Finding the share of Si replaced by Ge that gives Mg2Si (antifluorite) a chosen longitudinal speed of sound

The aim is to find the share of Si replaced by Ge at which Mg2Si (antifluorite) has a longitudinal speed of sound of 6.1 km/s, within 0.1 km/s. The runs use LDA in SIESTA. Calculations are available only at 0, 25, 50, 75 and 100 %.

The first run is made at 25 %. The result is 7.3 km/s. The result is too high. A second run at 50 % shows the direction. It gives 6.9 km/s. The last step went the right way but not far enough. The next run is at 100 %, further on. It gives 6.2 km/s. The result lies within the tolerance. No further runs were needed.

The runs are collected in the table below. They are listed in the order in which they were carried out.

```
share replaced (%)  longitudinal speed of sound (km/s)
25                                                 7.3
50                                                 6.9
100                                                6.2
```